The goal is a change in volume per atom of 0.64 %, within 0.09 %, found among 12 cadmium-doped crystals. The change in volume per atom of each candidate is calculated in turn with PBE in VASP.

From earlier calculations, we already know the distance to the site's neighbours of every candidate. The table lists them.

| candidate | crystal structure | defect | mean distance to neighbours (Å) |
|---|---|---|---|
| Ga2InN3 | P-3m1 | Cd-doped, cell of 24 atoms | 2.3697 |
| HfZn2SnO6 | R3 | Cd-doped, cell of 40 atoms | 2.1925 |
| AlGaCu2S4 | I-4 | Cd-doped, cell of 32 atoms | 2.5066 |
| GaInP2 | P-4m2 | Cd-doped, cell of 32 atoms | 2.5469 |
| Y3ScO6 | R3 | Cd-doped, cell of 30 atoms | 2.3724 |
| In | bcc | Cd-doped, cell of 32 atoms | 3.2506 |
| AlInO3 | R32 | Cd-doped, cell of 40 atoms | 2.3009 |
| GaAlSb2 | Cm | Cd-doped, −1.5% biaxial strain in the (11-20) plane, cell of 32 atoms | 2.7739 |
| GaInAsN | R3m | Cd-doped, cell of 28 atoms | 2.3783 |
| GaIn3As2P2 | Cm | Cd-doped, cell of 32 atoms | 2.6056 |
| AlN | zinc blende | Cd-doped, cell of 54 atoms | 2.1698 |
| InGaZnO4 | R3m | Cd-doped, cell of 49 atoms | 2.2031 |

We can use a trend seen before in cadmium-doped crystals: a larger distance to the site's neighbours mostly comes with a smaller change in volume per atom. It points to the next candidate.

The search opens with Cd-doped GaInAsN, whose change in volume per atom is -0.10 %.

Since the result is too low, we turn to Cd-doped AlN, which has a smaller distance to the site's neighbours (2.1698 Å). It gives 1.75 %.

By a linear estimate, the target needs a distance to the site's neighbours of about 2.2949 Å. Among the remaining crystals, Cd-doped AlInO3 is closest at 2.3009 Å. Its result is 0.45 %.

The linear estimate is a distance to the site's neighbours of about 2.2817 Å. Cd-doped InGaZnO4, whose distance to the site's neighbours is 2.2031 Å, comes nearest and gives 1.30 %.

The window for the distance to the site's neighbours is 2.2031 Å to 2.3009 Å, based on the results so far and the rule guiding the search. Checked against the untried candidates, it comes up empty. The nearest value we found was 0.45 %, for Cd-doped AlInO3. The search ends without a match.